## The density of CaSn3 (Cu3Au type) as a function of biaxial strain in the (001) plane

At what biaxial strain in the (001) plane would the density of CaSn3 (Cu3Au type) reach 6.275 g/cm³, within 0.008 g/cm³? Calculations with PBEsol in VASP were used to find out. Only a fixed set of settings was available for the simulations: -0.75, 0, +0.75 and +1.5 %.

The search began at 0 %, which gave 6.375 g/cm³. The value so far was too high. Since stretching a crystal usually lowers its density, the next run used +0.75 %, which gave 6.321 g/cm³. According to a linear estimate from the last two points, the target lay at about +1.39 %. The run at +1.5 %, the nearest setting, gave 6.275 g/cm³. This matched 6.275 g/cm³ closely enough, and the search was complete.

Each run mentioned above is listed here in the order in which it was done.

| strain (%) | density (g/cm³) |
|---|---|
| 0 | 6.375 |
| 0.75 | 6.321 |
| 1.5 | 6.275 |